For HfWO4 (P4/mmm), the strain along [001] under uniaxial stress is varied until the uniaxial stress comes to 6.832 GPa within 0.800 GPa. Method: PBEsol, program: VASP. The available settings are limited to -1.5, -0.75, +0.75 and +1.5 %.

At -0.75 %, -3.908 GPa is obtained. Result so far: too low. It is known that more stretching needs more tensile stress. Accordingly, +0.75 % was run next and gave 3.678 GPa. By a straight line through the two latest results, the target lies at about +1.37 %. The run at +1.5 %, nearest to it, gives 7.083 GPa. This falls within the tolerance, so no further settings were tried.

A record of all runs, in chronological order, is given below.

<table>
<tr><th>strain (%)</th><th>uniaxial stress (GPa)</th></tr>
<tr><td>-0.75</td><td>-3.908</td></tr>
<tr><td>0.75</td><td>3.678</td></tr>
<tr><td>1.5</td><td>7.083</td></tr>
</table>